For TaVSi4 (P2), the task is to find the biaxial strain in the (100) plane at which the mean nearest-neighbour distance equals 2.538 Å to within 0.003 Å. The runs below are PET-OMAD-S calculations done in UPET. You may choose only among -1, 0, +1 and +2 %, since no other settings can be run.

The first run, at -1 %, gives 2.480 Å. At this point the value is too low. It is known that stretching a crystal usually moves its atoms apart, so the search moves to 0 %. The result there is 2.500 Å. A straight line through the last two runs reaches the target at about +1.9 %. The nearest available setting is +2 %, which gives 2.540 Å. With this result close enough to 2.538 Å, the search ends after three runs.